I look for an electron affinity of 3.89 eV, within 0.07 eV, among 12 films with (110) faces that contain nitrogen. The calculations are done with LDA in SIESTA, one crystal at a time. The geometries used here come from an earlier relaxation with PBEsol, which is a different method.

Earlier calculations give me the band gap for each candidate, as follows.

| candidate | crystal structure | film | band gap (eV) |
|---|---|---|---|
| ScInN2(110) | P4/mmm | 9.1 Å | 0.147 |
| Mg2HgSi3N6(110) | – | 10 Å, Hg at the surface | 2.251 |
| Mg2BeSi3N6(110) | – | 10 Å, Be at the surface | 2.648 |
| NaSi2N3(110) | Cmc2_1 | 4.8 Å | 3.007 |
| NaPN2(110) | I-42d | 8.8 Å | 2.852 |
| TaNO(110) | C2/m | 7.4 Å | 2.319 |
| AlN(110) | rock salt | 8.6 Å | 1.098 |
| Si2N2O(110) | Cmc2_1 | 18.8 Å | 3.731 |
| Mg2Si3GeN6(110) | – | 10 Å, Ge at the surface | 2.085 |
| GaAlN2(110) | P4/mmm | 6.2 Å | 0.293 |
| ScN(110) | rock salt | 9.5 Å | 0.300 |
| MgSiN2(110) | – | 10 Å, Mg at the surface | 2.704 |

Earlier results tell me that, for films with (110) faces that contain nitrogen, the electron affinity mostly goes down when the band gap goes up. This guides which candidate I try next.

My first choice is ScN(110), with a result of 2.98 eV.

Too low, then. I move to ScInN2(110), whose band gap is smaller at 0.147 eV, and get 3.92 eV.

This is near enough to 3.89 eV, and I take this crystal as the one sought.